### Finding the biaxial strain in the (001) plane that gives CdP2 (Pna2_1) the wanted in-plane stress

Using r2SCAN in the unnamed plane-wave code, I search for the biaxial strain in the (001) plane at which the in-plane stress of CdP2 (Pna2_1) equals 1.3 GPa, within 0.2 GPa. For this question, I am limited to -2.4, -1.2, +1.2 and +2.4 %.

At +2.4 % the calculation gives 2.3 GPa. My result is too high at this point. Since more stretching needs more tensile stress, the next setting should be +1.2 %. It gives 1.2 GPa. The result is close enough to the target, so I end the search after two runs.